The search covers 11 sheets that contain molybdenum, with the goal of an electron affinity of 3.971 eV within 0.070 eV. One candidate at a time is calculated with rVV10, run in the unnamed code.

Previous calculations supply the mean nearest-neighbour distance of all candidates, as shown in the table below.

```
candidate          form  mean nearest-neighbour distance (Å)
MoTe4Br    single layer                                 2.82
ZnMoO4         2 layers                                 1.85
WMoTe3S        2 layers                                 2.60
MoTeSe         2 layers                                 2.64
WMoTe4         4 layers                                 2.77
W2MoS6     single layer                                 2.44
MoTe2      single layer                                 2.76
WMoSe4         2 layers                                 2.57
WMoO6          2 layers                                 1.79
MoSeS      single layer                                 2.48
CoMoTeO6   single layer                                 1.87
```

Earlier results for sheets that contain molybdenum show that those with a larger mean nearest-neighbour distance mostly have a smaller electron affinity. This trend guides the choice of the next candidate. The first candidate is CoMoTeO6, and its electron affinity comes out as 5.718 eV. To bring the value down toward the target, we move to a larger mean nearest-neighbour distance with W2MoS6, whose mean nearest-neighbour distance is 2.44 Å. Its result is 4.246 eV. A straight line through the last two results puts the target at a mean nearest-neighbour distance of about 2.55 Å. Of the candidates left, WMoSe4 (2.57 Å) comes nearest, and it gave 4.064 eV. Joining the last two results with a straight line points to a mean nearest-neighbour distance of about 2.64 Å. Among those still untried, MoTeSe (2.64 Å) is nearest, and its result is 4.103 eV. The result for MoTeSe went in the opposite direction to what the rule of thumb suggests, so the mean nearest-neighbour distance is not the whole story. We go on with the search. Since the last result is too high, MoTe2 is chosen next for its larger mean nearest-neighbour distance of 2.76 Å. The calculation gives 3.981 eV. This is the crystal the search was looking for, so no further candidates need to be checked.